**Searching crystals that contain tin for a chosen effective hole mass**

We looked among 10 crystals that contain tin for one whose effective hole mass came to 1.764 mₑ, within 0.080 mₑ, calculating one candidate after another with r2SCAN in VASP.

The table below shows the band gap for every candidate, taken from earlier calculations.

| candidate | structure | band gap (eV) |
|---|---|---|
| Si13Sn | R3 | 0.8 |
| SnS | Cmcm | 0.5 |
| Rb2SnPbF6 | P4/mmm | 2.3 |
| ZnCdCu4Sn2S8 | C2 | 0.4 |
| KLiSnN2 | P-4m2 | 0.9 |
| TiSiSn2O8 | P3m1 | 3.7 |
| MgSn2Pb3Te6 | C2/m | 0.8 |
| HfTiSn2O8 | Imm2 | 2.5 |
| SiSn3O8 | C2 | 2.0 |
| HfSn3O8 | I-42m | 2.5 |

This rule held for crystals that contain tin in earlier results: those with a larger band gap mostly had a larger effective hole mass. It shaped the order of the search.

SiSn3O8 was calculated first. Its effective hole mass came to 2.220 mₑ.

Too high, and the search moved to a smaller band gap, choosing Si13Sn (0.8 eV), which gave 0.217 mₑ.

The result fell short, so a crystal with a larger band gap came next. KLiSnN2, at 0.9 eV, gave 1.777 mₑ.

With that result, the search had found its crystal after three runs.